We search for the biaxial strain in the (0001) plane that brings the maximum zone-centre phonon frequency without LO shift of SrMgSe2 (R-3m) to 255.90 cm⁻¹ within 0.50 cm⁻¹, using PBEsol in VASP 6.6.1. Runs are available at -2.25, -1.5, -0.75 and 0 % and at no other setting.

At 0 %, the first calculation yields 252.66 cm⁻¹. With the first run at an end setting already too low, the search continues in the one direction left open. It tries -0.75 % and obtains 256.17 cm⁻¹. The value is close enough to the target, so the search concludes after two runs.